### Crystals that contain silicon: selection of a candidate by effective electron mass

Calculations with AM05, performed in SIESTA for one candidate at a time, are used to find which of 12 crystals that contain silicon has an effective electron mass of 1.191 mₑ to within 0.040 mₑ. All structures were first relaxed using PBEsol, and the present calculations were performed on these relaxed structures. The table below lists the band gap of the candidates, taken from earlier calculations.

\begin{tabular}{lrr}
\hline
candidate & structure & band gap (eV) \\
\hline
Si5GeN8 & Pm & 3.932 \\
HfSi2SnO8 & Pm & 2.135 \\
ZnGa6SiN8 & P-42m & 1.830 \\
SiO2 & P6\_3/mmc & 6.262 \\
Mg2HfSiO6 & Cc & 4.623 \\
SiS2 & I-42d & 2.874 \\
Si2GeO6 & C2 & 4.702 \\
HfSiGeSnO8 & I-4 & 2.589 \\
SiGe3Sn2N8 & C2/m & 0.905 \\
SnSiO4 & P2 & 2.708 \\
Si3Ge3N8 & R3 & 3.089 \\
SiC & R3m & 1.859 \\
\hline
\end{tabular}

Earlier results for crystals that contain silicon show that those with a larger band gap mostly have a larger effective electron mass. This guides the choice of candidates. For Mg2HfSiO6, the first candidate, the effective electron mass comes out as 0.443 mₑ. This is too low, so a crystal with a larger band gap is taken next. The choice is SiO2, with a band gap of 6.262 eV, and it gives 2.829 mₑ. The last two results, joined by a straight line, point to a band gap of about 5.137 eV. Calculation for the nearest remaining candidate, Si2GeO6 with 4.702 eV, returns 0.574 mₑ. The screening stops here without a result. Taken together, the computed values and the selection rule indicate a band gap between 4.702 eV and 6.262 eV for the wanted crystal, and none of the candidates still untried lies in that range. The value closest to the target of 1.191 mₑ was 0.574 mₑ, obtained for Si2GeO6.